Runs with optB88-vdW in CP2K 2026.2 were carried out on HfSnSe4 (P-3m1) to find the biaxial strain in the (0001) plane that gives a maximum zone-centre phonon frequency without LO shift of 243.96 cm⁻¹, within 0.90 cm⁻¹. Calculations can be carried out only at the following settings: -1, 0, +1 and +2 %.

A first run was made at 0 %, giving 245.49 cm⁻¹.

A second run at −1 % was needed, because the value was too high and one run alone gives no direction. It yielded 249.68 cm⁻¹.

The next run was made on the other side, at +1 %, because the last step had gone the wrong way. It gave 241.21 cm⁻¹.

Between the neighbouring settings 0 % and +1 %, the results pass the target of 243.96 cm⁻¹, yet neither is within the tolerance. It is estimated by linear interpolation that the target is reached at about +0.4 %. The closest value obtained is 245.49 cm⁻¹, with 0 %.